The task is to find, among 16 crystals of space group P2/m, a crystal whose effective hole mass is 1.532 mₑ within 0.060 mₑ. I run PBEsol in GPAW 26.7.0 for one candidate after another. The table below lists the band gap of each candidate, taken from earlier calculations.

| candidate | band gap (eV) |
|---|---|
| BaSrHfSnO6 | 3.49 |
| NaMgHCl2 | 4.05 |
| ZrHf2TiO8 | 2.36 |
| LuYO3 | 3.97 |
| NaLaMg4P4 | 0.92 |
| Ca2Mg4Se3S3 | 2.47 |
| Hf3GeO8 | 2.43 |
| YScAlInN4 | 1.43 |
| YAl2InN4 | 1.43 |
| NaLaMg4As4 | 0.83 |
| HfSn3O8 | 1.59 |
| CsRbSnPbCl6 | 1.37 |
| Hf2GeSnO8 | 1.89 |
| KYSO | 2.12 |
| BaSrNb4O12 | 3.61 |
| YSc2InN4 | 0.71 |

For crystals of space group P2/m, a larger band gap has mostly gone with a larger effective hole mass in earlier results, and this guides my choice.

The first candidate is Hf3GeO8, and its effective hole mass comes out as 1.884 mₑ. I need a lower value, so I go to a crystal with a smaller band gap. For Hf2GeSnO8, with 1.89 eV, I get 1.752 mₑ. A straight line through the last two results puts the target at a band gap of about 0.99 eV. Of the candidates left, NaLaMg4P4 comes nearest (0.92 eV), and it gives 0.358 mₑ. From a linear estimate through the last two results, I expect the target near a band gap of 1.74 eV. The closest remaining candidate is HfSn3O8, at 1.59 eV. It yields 1.524 mₑ. So this crystal is the one I wanted, and I stop here.